Picking a candidate from crystals that contain aluminium with a given minimum direct gap

The question is which of 15 crystals that contain aluminium has a minimum direct gap of 4.9 eV, within 0.2 eV. The minimum direct gap is calculated with revTPSS in VASP, one candidate at a time. Before these calculations, the structures had been relaxed with a different method, PBEsol. For each candidate the mean atomic mass is already available:

| candidate | structure | mean atomic mass (u) |
|---|---|---|
| AlGa3O6 | R3 | 33.21 |
| LiAlO2 | P4_12_12 | 16.48 |
| YAlN2 | P3m1 | 35.98 |
| InAlN2 | P-4m2 | 42.45 |
| YScAl2O6 | R3 | 28.38 |
| AlIn3N4 | R-3m | 53.43 |
| GaAlN2 | P3m1 | 31.18 |
| La2YAlO6 | R-3 | 48.97 |
| ScAlBi2O6 | P4/mmm | 58.59 |
| AlGaIn2As4 | Cm | 78.25 |
| Zr2AlTlO6 | Amm2 | 50.98 |
| AlGaIn2O6 | Cm | 42.23 |
| TaAlO4 | Pbcn | 45.32 |
| La2ScAlO6 | R-3 | 44.58 |
| Al2GaInS6 | R3 | 43.09 |

A rule of thumb from earlier work on crystals that contain aluminium: where the mean atomic mass is higher, the minimum direct gap is mostly smaller. This guides the choice here.

The first candidate is Zr2AlTlO6, and its minimum direct gap comes out at 3.2 eV.

That is too low, so the next candidate should have a lower mean atomic mass: YAlN2, with 35.98 u. It gives 2.4 eV.

That goes against the rule of thumb: YAlN2 is further from the target, so the mean atomic mass alone doesn't decide it. To bring the value up, the next candidate needs a lower mean atomic mass. That is YScAl2O6, with 28.38 u, which gives 4.9 eV.

So this crystal is the one, found after three runs.